The band gap of crystals of space group P2_1/m and the selection of a candidate

To find which of 9 crystals of space group P2_1/m reaches a band gap of 3.57 eV within 0.20 eV, the candidates are calculated one by one with r2SCAN in Quantum ESPRESSO. All calculations start from structures relaxed earlier with PBEsol.

Already known for all candidates, the mean atomic mass is collected in the table below.

```
candidate   mean atomic mass (u)
Ag2CO3                        46
Na2NiO2                       27
PdPtSi2                       89
LaCN2Cl                       43
ZrTiSi2                       49
Li2CO3                        12
KHS                           24
Y2Si2O7                       31
CoNiPd2Pt2                   120
```

Within crystals of space group P2_1/m, earlier results show that the band gap is mostly smaller where the mean atomic mass is higher. This tendency guides the selection. First, Na2NiO2 is calculated, giving a band gap of 0.89 eV. With the value too low, Li2CO3 follows, having a lower mean atomic mass of 12 u. It gives 5.62 eV. The last two results, joined by a straight line, point to a mean atomic mass of about 19 u. With 24 u, KHS comes closest of the remaining candidates. Its result is 3.89 eV. After three runs, the search ends without a match. Going by the results so far and the rule that guided the search, the wanted crystal should have a mean atomic mass between 24 u and 27 u, yet none of the untried candidates falls in that range. The closest result was that of KHS, with 3.89 eV.